The question here is at which thickness of a film with (11-20) faces the electron affinity of AlBN2 (P3m1) reaches 2.749 eV, within 0.030 eV. I answered it with PBE calculations in VASP. Only a fixed set of settings could be run, namely 4.3, 5.7, 7.2 and 8.6 Å.

The first run, at 7.2 Å, gave 2.530 eV.

The result lay below the target, and with only one run the direction was unclear. A run at 4.3 Å gave 3.063 eV.

With the target bracketed by 4.3 Å and 7.2 Å, I chose 5.7 Å, which lies in between, and obtained 2.757 eV.

This meets the target: at 5.7 Å, the value is 2.757 eV. The search took three runs.